Calculations with LDA in the unnamed plane-wave code are used to find the biaxial strain in the (001) plane that brings the volume per atom of Mn2CrGaN (P4/mmm) to 9.899 Å³, within 0.020 Å³. Calculations can be done at -3, -2, -1 and 0 % and at no other setting.

A first calculation at 0 % yields 10.213 Å³.
It is known that stretching a crystal usually gives it more volume. With the current value too high, the search continues at -2 %, which yields 9.912 Å³.
This is within the tolerance, and the search ends.